**Finding the biaxial strain in the (0001) plane that gives Al2PN (P3m1) the wanted volume per atom**

The question is simple to state: what biaxial strain in the (0001) plane gives Al2PN (P3m1) a volume per atom of 15.06 Å³, to within 0.04 Å³? Calculations with PET-OMat-S in UPET 0.3.1 provide the answer. I can only run the calculation at the following settings: -2, -1, 0, +1 and +2 %.

A run at +1 % comes first, and it yields 15.45 Å³. My result is too high at this point. Since stretching a crystal usually gives it more volume, the next setting should be -1 %. It gives 15.04 Å³. This is within the tolerance, so the search ends here. Interpolating between the runs, I would reach exactly 15.06 Å³ at about -0.90 %.